At what pressure does the change in volume per atom of Hf2WMo3N6 (P3m1) come to −0.451 %, within 0.060 %? This is settled by calculations with MACE-MPA-0 in MACE 0.3.16. Calculations are available only at 1.5, 3, 4.5 and 6 GPa.

The initial run at 4.5 GPa yields −1.299 %. Since the value is too low and one run leaves the direction open, the next run is at 1.5 GPa, giving −0.455 %. The result meets the target of −0.451 % within the tolerance, so the search stops here.